Calculations with PBE, performed in VASP, are used to determine the biaxial strain in the (001) plane at which BaAgRhAs2 (I-4m2) attains a mean nearest-neighbour distance of 2.7512 Å, within 0.0030 Å. Results may be obtained at -3, -1.5, 0, +1.5 and +3 %, but not at intermediate or other settings.

At 0 %, the first run yields 2.7633 Å. At this stage the result was too high. It is known that stretching a crystal usually moves its atoms apart. Accordingly, the search moved to −1.5 %, where the calculated value was 2.7511 Å. As this is within the tolerance of the target value, no further runs were made. The search required two runs.